Sought is a crystal among 11 crystals of space group R3m whose band gap is 1.1 eV (within 0.1 eV). Candidates are calculated one after the other with r2SCAN+D3(BJ)-ATM, using the unnamed code. The crystal structures had been relaxed with r2SCAN before these calculations. The mean atomic mass is already known for each candidate and is listed below.

| candidate | mean atomic mass (u) |
|---|---|
| ZrHf2SiO8 | 50.4 |
| Al2In3Sb5 | 100.7 |
| Ga4B3Sb7 | 83.1 |
| AlGa4As5 | 68.0 |
| Hf2CO | 96.2 |
| Al2In3As5 | 77.3 |
| ZrHf2SnO8 | 57.9 |
| Zn5Cd2S7 | 55.4 |
| Al2In3P5 | 55.3 |
| ZrHf2NbO8 | 55.8 |
| Cd3Hg2Se2S3 | 99.3 |

Earlier results for crystals of space group R3m show that those with a higher mean atomic mass mostly have a smaller band gap. This was used to guide the choice of candidates.

ZrHf2SnO8 is calculated first, and its band gap comes out as 3.4 eV.

Too high a value is found, so the search moves to a higher mean atomic mass. For Hf2CO, with 96.2 u, 0.0 eV is obtained.

The linear estimate from the last two results is a mean atomic mass of about 83.8 u. The remaining candidate nearest to that is Ga4B3Sb7, at 83.1 u, and it gave 0.0 eV.

The result is below the target. AlGa4As5, whose mean atomic mass is lower (68.0 u), is calculated next, and 1.1 eV is obtained.

The search is complete at this point. The crystal sought is this one, found after four runs.